The task is to find the pressure at which HfPbO3 (cubic perovskite) has a mean nearest-neighbour distance of 2.210 Å, to within 0.002 Å. Calculations with PBEsol, run in GPAW, are used for this. Only the settings 0, 3, 6 and 12 GPa can be computed.

We begin at 0 GPa, which yields 2.233 Å. The value so far is too high. Since pressure usually brings the atoms closer together, the next setting is 6 GPa, which gives 2.210 Å. This meets the target of 2.210 Å within the tolerance. The search is complete.